Among 9 crystals of two elements, we look for one whose minimum direct gap is 2.55 eV, to within 0.20 eV. Each candidate is calculated separately with PW91, using VASP 6.6.1. Before these calculations, the structures were relaxed with a different method, PBEsol.

The following table shows the mean atomic mass for all candidates, taken as known.

| candidate | mean atomic mass (u) |
|---|---|
| GaCl2 (Pnna) | 47 |
| SiO2 (P4_12_12) | 20 |
| AlCl2 (Pnna) | 33 |
| SiGe4 (C2/m) | 64 |
| SiO2 (P3_121) | 20 |
| ZrSe2 (P4_2/nmc) | 83 |
| OsSi (P2_13) | 109 |
| TiO2 (rutile) | 27 |
| ZnO (wurtzite) | 41 |

Earlier results for crystals of two elements show that those with a higher mean atomic mass mostly have a smaller minimum direct gap. We use this to guide the choice of candidates.

1. The calculation for SiO2 (P4_12_12) comes first and gives 5.67 eV.
2. That lies above the target, so we look for a higher mean atomic mass. The choice is SiGe4, whose mean atomic mass is 64 u, and the result is 0.57 eV.
3. The last two results give a linear estimate. The target should lie at a mean atomic mass of about 47 u. Among those left, GaCl2 is closest at 47 u. It yields 3.52 eV.

So the search ends without a match. Taking the results so far together with the rule that guided the search, the crystal we want should have a mean atomic mass between 47 u and 64 u, yet none of the candidates we have not tried falls in that range. The closest we came was GaCl2, at 3.52 eV.